Using r2SCAN in the unnamed code, we calculate the maximum gap near the Fermi level of 15 phosphorus-doped crystals that contain sulfur one at a time until we find one that reaches 0.69 eV within 0.04 eV.

Earlier calculations provide the change in volume per atom for each of the candidates, and we collect these values in the table that follows.

```
candidate	crystal structure	defect	change in volume (%)
Ga2Ag2Te3S	C2	P-doped, cell of 32 atoms	-2.5
LiScS2	R-3m	P-doped, cell of 52 atoms	0.3
Cd5HgSe5S	R3	P-doped, cell of 48 atoms	-0.6
Zr2SN2	P6_3/mmc	P-doped, cell of 40 atoms	0.2
PbS	rock salt	P-doped, cell of 32 atoms	-0.8
CaLa2S4	I-42d	P-doped, cell of 28 atoms	0.3
CsFeS2	Immm	P-doped, cell of 32 atoms	-0.1
MgCdS2	P3m1	P-doped, cell of 36 atoms	0.2
K2SeS2	Cmc2_1	P-doped, cell of 30 atoms	0.3
ZnCd5S6	P3m1	P-doped, cell of 36 atoms	0.1
Ga2Ag2TeS3	C2	P-doped, cell of 32 atoms	-0.1
Al2CS	R3m	P-doped, cell of 64 atoms	1.3
SrCu2S2	I4/mmm	P-doped, cell of 25 atoms	0.6
ZnHgS2	P3m1	P-doped, cell of 36 atoms	-0.1
CdHgTeS	P-4m2	P-doped, cell of 32 atoms	-0.4
```

Our choice is guided by earlier results for phosphorus-doped crystals that contain sulfur, in which a larger change in volume per atom mostly went along with a larger maximum gap near the Fermi level. Beginning with P-doped CdHgTeS, we find a maximum gap near the Fermi level of 0.22 eV. To raise the result, a candidate with a larger change in volume per atom is selected: P-doped SrCu2S2 (0.6 %), giving 1.19 eV. If we draw a straight line through the last two results, the target falls at a change in volume per atom of roughly 0.1 %. The closest remaining candidate is P-doped ZnCd5S6, at 0.1 %, which yields 1.39 eV. The rule of thumb fails for P-doped ZnCd5S6, whose result lies further from the target, and this reminds us that the change in volume per atom is not the only influence. We carry on with the search. As the last result is too high, we pick P-doped CsFeS2, whose change in volume per atom of -0.1 % is smaller, and find 0.67 eV. With this result inside the tolerance, we have found the crystal we were looking for.